Screening crystals of three elements by minimum direct gap

The question was which of 11 crystals of three elements has a minimum direct gap of 2.98 eV, within 0.10 eV. I calculated the minimum direct gap one candidate at a time with LDA in Quantum ESPRESSO. All structures had been relaxed beforehand with r2SCAN. Below is the mean atomic mass of each candidate, which was known beforehand.

\begin{tabular}{lr}
\hline
candidate & mean atomic mass (u) \\
\hline
Al3Ga2As5 (R3m) & 60 \\
Ga2InN3 (P6\_3mc) & 49 \\
TiSiO4 (P-3m1) & 23 \\
SnPbO3 (R3m) & 75 \\
Ge2Sb2S5 (Cm) & 61 \\
Si2GeC3 (P6\_3mc) & 27 \\
MgZn3O4 (Pmc2\_1) & 36 \\
AlInO3 (R3m) & 38 \\
MgZnO2 (Pmmn) & 30 \\
Na2GeS3 (Cmc2\_1) & 36 \\
Sr3Ta2O8 (R-3m) & 58 \\
\hline
\end{tabular}

For crystals of three elements, previous results suggest that the mean atomic mass and the minimum direct gap mostly move in opposite directions. Candidates with a higher mean atomic mass should therefore have a smaller minimum direct gap, and I chose on that basis. I started with Al3Ga2As5, which gave 0.82 eV. To bring the value up, I chose MgZnO2, with a lower mean atomic mass of 30 u, and it gave 2.94 eV. That puts it within the tolerance, so I stopped the search with this crystal.